**Searching crystals that contain carbon for a chosen transverse speed of sound**

The question: which of 9 crystals that contain carbon has a transverse speed of sound of 4.2 km/s, within 0.1 km/s? The transverse speed of sound is calculated with PET-OMat-S in UPET, for one candidate at a time. The mean atomic mass is already known for every candidate. It is listed below.

| candidate | structure | mean atomic mass (u) |
|---|---|---|
| Ta3NbC2 | P3m1 | 110.0 |
| SiGe8SnC2 | Cm | 62.7 |
| TiV2C | Cmcm | 40.4 |
| Mg2Co3Ni3C2 | P-4m2 | 42.6 |
| Mn6GaInC2 | R-3m | 53.8 |
| Si5Sn2C | P-42m | 48.7 |
| Si8Ge2SnC | Cm | 41.7 |
| ZrTaInC | P-6m2 | 99.8 |
| Al2CO | R-3m | 20.5 |

Earlier results for crystals that contain carbon show a pattern. Those with a higher mean atomic mass mostly have a lower transverse speed of sound. This guides our choice.

1. Si8Ge2SnC comes first. Its transverse speed of sound is 3.9 km/s.
2. This is below the target. Next comes TiV2C, whose mean atomic mass is lower: 40.4 u. It gives 4.2 km/s.

So this crystal is the one sought. We stop here.